## Which of the crystals of four elements has the wanted density

The question was which of these 11 crystals of four elements has a density of 4.834 g/cm³, give or take 0.100 g/cm³. I ran the candidates one by one with r2SCAN in the unnamed plane-wave code.

For guidance I used the mean atomic mass, which is known for all of them:

```
candidate           mean atomic mass (u)
InGaZnO4 (R3m)                        45
HgC2S2N2 (C2/m)                       45
H6C2SO2 (Cmcm)                         9
Rb2NaCrF6 (Fm-3m)                     36
BaMg2FeH8 (P-3m1)                     21
Cs2AgBiBr6 (Fm-3m)                   106
Rb2InAgF6 (Fm-3m)                     51
Cu2ZnSnSe4 (I-42m)                    78
KRb2TlF6 (Fm-3m)                      53
BeCu2GeSe4 (I-4)                      66
LuBi2ClO4 (P4/mmm)                    87
```

The choice follows a trend seen for crystals of four elements: where the mean atomic mass is higher, the density is mostly higher too.

The first candidate was Rb2NaCrF6. Its density came out at 4.041 g/cm³. That is too low, so I picked a crystal with a higher mean atomic mass: Rb2InAgF6, at 51 u. It gave 4.757 g/cm³. The answer is Rb2InAgF6, with 4.757 g/cm³. I needed two runs in total.